Which of 9 crystals that contain nickel has an elastic constant C33 of 73 GPa, to within 6 GPa? Candidates are calculated one after another with PBEsol in the unnamed plane-wave code.

The table below shows the volume per atom of each candidate, as obtained in earlier calculations.

| candidate | volume per atom (Å³) |
|---|---|
| Ni2SeS (P-6m2) | 13.75 |
| Al3NiCuRu (P4mm) | 12.65 |
| In6Ni (P4/mmm) | 22.84 |
| Mn4Co3Ni (P4/mmm) | 11.29 |
| Ni2Ru2SiGe (P4mm) | 12.42 |
| Ni5Sn (R32) | 11.76 |
| NiRu5 (P-6m2) | 12.94 |
| Ni2SbAs (P-6m2) | 15.39 |
| MnCo5Ni2 (I4/mmm) | 10.52 |

Previous results for crystals that contain nickel suggest that the elastic constant C33 is mostly lower when the volume per atom is larger, and the candidates are chosen accordingly.

For the first candidate, NiRu5, the calculation yields 606 GPa. Too high, so Ni2SbAs is tried next, with a larger volume per atom of 15.39 Å³. Its result is 212 GPa. With the value too high, In6Ni is chosen next for its larger volume per atom of 22.84 Å³. The calculation returns 70 GPa. With this result inside the tolerance, the crystal sought has been found after three runs.